Calculations with PET-OMAD-S in UPET determine the strain along [110] under uniaxial stress at which PtGe3TeSe3 (P4/mmm) has a uniaxial stress of 0.40 GPa, to within 0.09 GPa. Runs are available only at -2, -1, +1 and +2 %.

At -1 % the result is -0.44 GPa.

The result so far is too low, and more stretching needs more tensile stress. This points to +1 %, which gives 0.46 GPa. The target is 0.40 GPa, and this result is within tolerance. The search ends after two runs.